# Tuning the lattice parameter a of HfGe2 (Cmcm) by share of Ge replaced by Bi

Calculations with PET-OMAD-S in UPET are used to find the share of Ge replaced by Bi that brings the lattice parameter a of HfGe2 (Cmcm) to 3.815 Å, within 0.005 Å. Calculations can be done at 0, 5, 12.5 and 25 % and at no other setting.

The first value, obtained at 12.5 %, is 3.862 Å. Too high as it stands, the result leaves the direction open, so a second run is made at 5 %, giving 3.815 Å. The result lies close enough to 3.815 Å, so the search stops after two runs.